Search among crystals that contain hafnium for a target formation energy

Which of 12 crystals that contain hafnium has a formation energy of −3.19 eV/atom, within 0.10 eV/atom? Formation energy is calculated for one candidate at a time with MACE-MPA-0 in MACE. For each candidate, the mean nearest-neighbour distance from earlier calculations is listed below.

```
candidate	structure	mean nearest-neighbour distance (Å)
HfTiCN	P-6m2	2.21
HfTiGe2	Pmma	2.69
Hf3V2	P3m1	2.81
HfCoNiSi2	P4_2/mmc	2.38
HfTiO4	P-42_1m	1.99
ZrHfNiP	Pm	2.49
Zr2HfTiSe8	Pmm2	2.73
HfSiGeSnO8	Imm2	1.88
HfSnO3	cubic perovskite	2.24
Sr3HfTaNbO9	Amm2	2.20
Hf3Ge3N8	P-6	1.92
Hf2SiSnO8	Imm2	1.92
```

The choice of the next candidate follows a trend seen in earlier results for crystals that contain hafnium: a larger mean nearest-neighbour distance mostly comes with a higher formation energy.

The first candidate is HfTiO4. Its formation energy is −3.42 eV/atom. This is too low, so a crystal with a larger mean nearest-neighbour distance is next: Sr3HfTaNbO9, with 2.20 Å. It gives −3.14 eV/atom. This crystal fits the search, which ends after two runs.